# Searching among crystals of space group P3m1 for a chosen elastic constant C33

Which of 11 crystals of space group P3m1 has an elastic constant C33 of 116.0 GPa, within 7.0 GPa? To answer this, the elastic constant C33 of one candidate after another is calculated with RPBE in SIESTA.

Previous calculations supply the mean nearest-neighbour distance of all candidates, as shown in the table below.

```
candidate   mean nearest-neighbour distance (Å)
Al3SbAs2                                  2.543
CdGeN2                                    1.980
BeCdSeS                                   2.343
CdHgSeS                                   2.655
AlGaInP3                                  2.432
ZnCd2Te2S                                 2.706
B2PN                                      1.708
In2AsP                                    2.649
MgCd3Se2S2                                2.608
Al2PN                                     2.051
MgGeN2                                    1.923
```

Earlier results for crystals of space group P3m1 show that those with a larger mean nearest-neighbour distance mostly have a lower elastic constant C33. This trend guides the choice of the next candidate.

1. We begin with ZnCd2Te2S, for which the calculation gives 68.7 GPa.
2. To raise the value toward the target, we move to a smaller mean nearest-neighbour distance with MgCd3Se2S2, whose mean nearest-neighbour distance is 2.608 Å. Its result is 74.4 GPa.
3. A straight line through the last two results puts the target at a mean nearest-neighbour distance of about 1.893 Å. Of the crystals left, MgGeN2 comes nearest (1.923 Å), and it gives 242.9 GPa.
4. A straight line through the last two results puts the target at a mean nearest-neighbour distance of about 2.439 Å. Of the candidates left, AlGaInP3 (2.432 Å) comes nearest, and it gave 140.3 GPa.
5. Joining the last two results with a straight line points to a mean nearest-neighbour distance of about 2.553 Å. Among those still untried, Al3SbAs2 (2.543 Å) is nearest, and its result is 118.3 GPa.

This crystal meets the requirement, and the search is complete after five runs.